We look for a crystal with a minimum direct gap of 2.38 eV within 0.09 eV among 11 crystals that contain magnesium. Each candidate gets its own PBEsol calculation in Quantum ESPRESSO.

We start from the formation energy of the candidates, which earlier calculations provide and the following table shows.

| candidate | structure | formation energy (eV/atom) |
|---|---|---|
| Mg3ZnO4 | P-43m | -2.353 |
| MgNb2O6 | P2_12_12 | -2.783 |
| Mg4ZnO5 | I4/m | -2.506 |
| MgCd3Se2S2 | R3m | -0.767 |
| MgCdO2 | Pmmn | -1.863 |
| Mg3ZnO4 | Cm | -2.396 |
| Mg2ScNbO6 | Pmm2 | -2.703 |
| MgZnSi2O6 | R3 | -2.559 |
| Mg3ZnO4 | Cmmm | -2.434 |
| Mg6TeSe2S3 | Cm | -1.235 |
| Mg4Te2SeS | Pm | -1.032 |

We let earlier results guide the choice: for crystals that contain magnesium, the minimum direct gap is mostly smaller where the formation energy is higher. The search begins with MgCd3Se2S2 and obtains 0.79 eV. We need a lower formation energy and take MgCdO2, with -1.863 eV/atom. It returns 1.59 eV. Since the value is too low, we choose Mg3ZnO4 (Cm), with a lower formation energy of -2.396 eV/atom, and obtain 2.38 eV. With this the target 2.38 eV is reached, and this crystal is our answer. The search uses three runs.